Which pressure gives BaInP (I4_1md) a volume per atom of 28.82 Å³, within 0.10 Å³? This is determined with optB86b-vdW in VASP. No settings other than 0, 1.5, 3 and 4.5 GPa are available for runs.

A first run at 3 GPa yields 27.99 Å³. The value so far is too low. Since pressure lowers the volume per atom, the next run uses 1.5 GPa, which gives 28.88 Å³. That is close enough to the target, so the search stops here. Exactly 28.82 Å³ lies at about 1.60 GPa, by interpolation between runs.